The aim here is to find at which biaxial strain in the (001) plane the volume per atom of Sb2O3 (Fd-3m) comes to 16.896 Å³, within 0.020 Å³. I answer this with r2SCAN+D3(BJ) calculations in VASP 6.6.1. Calculations can be carried out only at the following settings: -0.5, 0, +0.5 and +1 %.

I began at +0.5 % and obtained 17.022 Å³. Given that stretching a crystal usually gives it more volume, and that the value so far was too high, the appropriate next setting was 0 %. At this setting I found 16.903 Å³. This is close enough to 16.896 Å³ to fall within the tolerance, so no further runs were needed.